### Lattice parameter a of SnAs (rock salt) as a function of pressure

Calculations with MACE-MPA-0 in MACE are used to find the pressure at which SnAs (rock salt) has a lattice parameter a of 5.759 Å, within 0.005 Å. Only the settings 0, 1, 2, 3 and 4 GPa are available for runs.

A value of 5.708 Å results from the initial run at 2 GPa. The value obtained so far is too low. Since pressure usually shortens the lattice parameters, 0 GPa was run next, and 5.761 Å was obtained.

This lies within the tolerance of the target, and the search is stopped here. For exactly 5.759 Å, interpolation between the runs indicates a setting of about 0.08 GPa.